## Step by step: choosing the strain along [010] under uniaxial stress for a wanted mean nearest-neighbour distance in Mg2ZrO4 (Imma)

The task was to find the strain along [010] under uniaxial stress that brought the mean nearest-neighbour distance of Mg2ZrO4 (Imma) to 2.041 Å, within 0.001 Å. Each run was a PBEsol calculation done in VASP 6.6.1. We could only run calculations at 0, +1, +2 and +3 %, so we limited the search to these settings.

At 0 %, the first calculation gave 2.036 Å.
We were too low at this stage. Since stretching a crystal usually moves its atoms apart, we moved to +1 %, on the side that should correct this. That run gave 2.039 Å.
A straight line through the last two runs reached the target at about +1.7 %. The nearest setting available was +2 %, which gave 2.042 Å.
That was close enough, and the search ended here.